I wanted to find the biaxial strain in the (001) plane at which the volume per atom of GeSnPb5C5 (Cm) reaches 20.7 Å³, within 0.1 Å³, using PBEsol calculations in VASP 6.6.1. The available settings are limited to 0, +1, +2 and +3 %, and I have no runs at any other value.

I began with a run at 0 %, which gave 19.8 Å³.

The value so far is too low. Since stretching a crystal usually gives it more volume, I moved to +2 %, which gave 20.4 Å³.

From a straight line through the last two runs I expected the target near +3.0 %. The run at +3 %, the nearest setting, gave 20.7 Å³.

The result lies within the tolerance of the target, so no further runs are needed.